**The volume per atom of Zn2Al3 (P-1) as a function of share of Zn replaced by In**

The aim is to find the share of Zn replaced by In at which the volume per atom of Zn2Al3 (P-1) reaches 16.53 Å³, within 0.20 Å³. This is determined by a series of PBEsol calculations in VASP 6.6.1. Within this study, a crystal can be evaluated at 0, 25, 50, 75 and 100 % only.

The initial setting is 0 %. This gives 15.56 Å³. The initial calculation was made at an extreme setting and produced a value below the target. This leaves only settings on one side, and the search proceeds to 25 %, for which the result is 16.67 Å³.

With this result inside the tolerance, the search is complete after two runs. An interpolation between runs places the exact value of 16.53 Å³ at approximately 21.8 %.